### Finding the biaxial strain in the (001) plane that gives Ge3Sn5O8 (Imm2) a chosen minimum direct gap

We ask at which biaxial strain in the (001) plane the minimum direct gap of Ge3Sn5O8 (Imm2) reaches 1.432 eV, within 0.020 eV, and answer with HSE06@PBE calculations in GPAW. r2SCAN+rVV10 supplies the relaxed structures on which these calculations rest. We treat the settings as a discrete list: 0, +0.75, +1.5 and +2.25 %. A run at any value outside this list is not possible.

We begin at 0 %, which gives 1.093 eV. Our first choice is the setting at one end of the range, and the result is too low. Only one side is left to search. We continue with +0.75 %, which gives 1.216 eV.

The last two runs, joined by a straight line, put the target at about +2.07 %. We take +2.25 % as the nearest setting and find 1.436 eV. This is within the tolerance, so the search stops here.